Determination of the share of Pb replaced by Sn that yields a prescribed mean nearest-neighbour distance in La4Pb3 (I-43d)

For La4Pb3 (I-43d), the share of Pb replaced by Sn giving a mean nearest-neighbour distance of 3.2303 Å within 0.0005 Å is searched for, using WC as implemented in SIESTA. The settings considered here are restricted to 0, 16.7, 66.7, 83.3 and 100 %.

The search is begun at 16.7 %, where 3.2456 Å is found. The value is too high. To determine which way the setting should be changed, a further run is performed at 0 %, which gives 3.2537 Å.

From a straight line through the two most recent results, the target is expected at about 48 %. The run is made at 66.7 %, the nearest available setting, and gives 3.2306 Å. With this value, the target of 3.2303 Å is met within the tolerance, so the search was ended after three runs.